## Volume per atom of Zr3Ta2CrC6 (P3m1) as a function of strain along [1-100] under uniaxial stress

The aim was to find the strain along [1-100] under uniaxial stress for which the volume per atom of Zr3Ta2CrC6 (P3m1) equals 11.559 Å³ within 0.010 Å³. All runs used MACE-MPA-0 in MACE. Calculations are available only at the following settings: -3.6, -2.4, -1.2 and 0 %.

We began at -3.6 %, which yields 11.423 Å³. Because stretching a crystal usually gives it more volume, a value that is too low indicates on which side the target lies. The next run was therefore made at -2.4 % and yielded 11.490 Å³. A linear estimate from the last two results places the target near -1.2 %. At the closest available setting, -1.2 %, we obtain 11.560 Å³. This agrees with the target of 11.559 Å³ within the tolerance, and the search ends after three runs.